This search aimed to find the shear strain between [0001] and [1-100] that brings the phonon-limited hole mobility at 300 K of GaN (wurtzite) to 77.94 cm²/(V s), within 4.00 cm²/(V s). All runs used r2SCAN in VASP 6.6.1. The mobility also draws on other calculations: HSE06 bands from VASP, and GGA electron–phonon couplings from Quantum ESPRESSO. Runs were only possible at 0, +1.5, +3 and +4.5 %.

A first run was made at 0 % and gave 62.41 cm²/(V s). After the first run at the end of the range gave too low a value, the only settings left were on one side of it. We ran +3 % next. The result was 116.81 cm²/(V s). The last two runs, joined by a straight line, pointed to about +0.9 %. The next run was at +1.5 %, the nearest available setting, and gave 80.73 cm²/(V s). That result met the target of 77.94 cm²/(V s), and no further runs were made.